In this part we want to find which of 8 crystals that contain tin has a minimum direct gap of 0.933 eV, within 0.070 eV. The minimum direct gap is calculated for one candidate at a time with r2SCAN+D3(BJ) in the unnamed code.

We start from the formation energies of the candidates, which were calculated before:

```
candidate         formation energy (eV/atom)
GeSn2Se5S (Cm)                       -0.3618
Pt2Sn3S10 (C2/m)                     -0.5757
Mg2SnS3 (P-3m1)                      -1.2847
TiSnS4 (P-6m2)                       -0.8205
SnSiO4 (P-6m2)                       -2.1425
SiGeSn2O8 (P2/m)                     -2.0650
Sn2SeS3 (C2/m)                       -0.5540
ZrSn2SeS5 (P3m1)                     -0.9946
```

For crystals that contain tin, a higher formation energy usually goes along with a smaller minimum direct gap, based on earlier results. This helped us choose the next candidate.

For Pt2Sn3S10, our first candidate, we get a minimum direct gap of 1.796 eV. This is too high, so next we tried a crystal with a higher formation energy: GeSn2Se5S, whose formation energy is -0.3618 eV/atom. It gives 0.788 eV. A linear estimate based on the last two results gives a formation energy of about -0.3926 eV/atom. Of the remaining crystals, Sn2SeS3 is closest at -0.5540 eV/atom, and its result is 1.423 eV. That is where we had to stop. Our results and the search rule point to a formation energy somewhere between -0.5540 eV/atom and -0.3618 eV/atom, and none of the candidates left on the list sits in that range. GeSn2Se5S came closest, with 0.788 eV.